The aim is to find which of 12 crystals that contain indium has a minimum direct gap of 0.632 eV, within 0.060 eV. The minimum direct gap is calculated for one candidate at a time with revPBE+D3(BJ) in Quantum ESPRESSO 7.5. All structures used here had first been relaxed with PBEsol.

The candidates and their known mean atomic masses are listed in the table.

\begin{tabular}{lrr}
\hline
candidate & structure & mean atomic mass (u) \\
\hline
GaInO3 & R-3 & 46.51 \\
In6AsP5 & P3m1 & 76.56 \\
In2AsP & Pmn2\_1 & 83.88 \\
AlGa2In3N6 & P31m & 49.58 \\
Al5In3Sb4As2P2 & Cm & 73.64 \\
GaIn2AsP2 & Imm2 & 72.71 \\
AlIn5N6 & Cm & 57.09 \\
AlGaInAs3 & P3m1 & 72.72 \\
Al2GaInP4 & R3m & 45.30 \\
Zn3AlInO6 & R3m & 39.45 \\
Zn2Al3InO8 & Cm & 32.47 \\
In4N3Cl3 & Cm & 60.77 \\
\hline
\end{tabular}

The choice was guided by earlier results for crystals that contain indium, among which those with a higher mean atomic mass mostly have a smaller minimum direct gap.

Starting with Al2GaInP4, the calculated minimum direct gap is 1.337 eV. Too high, so a crystal with a higher mean atomic mass is tried: In4N3Cl3, at 60.77 u, which gives 0.520 eV. A straight line through the last two results suggests a mean atomic mass near 58.65 u. Of those remaining, AlIn5N6 (57.09 u) is closest, and it gives 0.252 eV. Contrary to the rule of thumb, the result for AlIn5N6 is further from the target. This means the mean atomic mass is not all that counts, and another candidate is needed. Since the value is too low, the next candidate is GaInO3, with a lower mean atomic mass of 46.51 u. Its result is 2.044 eV. From a straight line through the last two results, the target should lie at a mean atomic mass of about 54.85 u. AlGa2In3N6, at 49.58 u, is the nearest of those left and gives 0.659 eV. This crystal is therefore the one the search was looking for.